The task: find among 16 crystals that contain gallium one whose product of resistivity and mean free path is 12.1 ×10⁻¹⁶ Ω m², within 0.3 ×10⁻¹⁶ Ω m². I worked through the candidates one at a time with PBE in VASP.

Earlier calculations already give the Fermi velocity of each candidate, and I have collected them in the table below.

| candidate | mean Fermi velocity (×10⁵ m/s) |
|---|---|
| MnGa (CsCl type) | 2.9 |
| TiGa (P4/mmm) | 4.1 |
| Li2GaRh (F-43m) | 7.6 |
| TaGa2 (P6/mmm) | 4.4 |
| HfGa2 (P6/mmm) | 6.5 |
| LiGa2Rh (Heusler) | 7.8 |
| LiMg2Ga (Heusler) | 6.9 |
| MnGa (P4/mmm) | 5.1 |
| TiGa3 (I4/mmm) | 5.4 |
| Li2GaPt (F-43m) | 8.5 |
| Ga2Ag (R-3m) | 11.1 |
| LuGa3 (Cu3Au type) | 8.0 |
| Ga2Cu (CdI2 type) | 10.5 |
| LiGa2 (fluorite) | 11.6 |
| TiGaCoNi (P4mm) | 2.6 |
| GaNi3 (Cu3Au type) | 2.3 |

Earlier results offer a useful hint for crystals that contain gallium. Those with a higher Fermi velocity mostly have a smaller product of resistivity and mean free path, so I chose with that in mind. The first candidate is Ga2Ag, and its product of resistivity and mean free path comes out as 8.4 ×10⁻¹⁶ Ω m². Since the value is too low, I chose Li2GaRh, with a Fermi velocity of 7.6 ×10⁵ m/s, which is lower. The result is 9.8 ×10⁻¹⁶ Ω m². The value is too low, so the next candidate has a lower Fermi velocity: TiGa3, at 5.4 ×10⁵ m/s, giving 14.6 ×10⁻¹⁶ Ω m². By a straight line through the last two points, the target should lie at a Fermi velocity near 6.5 ×10⁵ m/s. I chose HfGa2 (6.5 ×10⁵ m/s) and got 12.2 ×10⁻¹⁶ Ω m². This is the crystal I was looking for, and the search ends after four runs.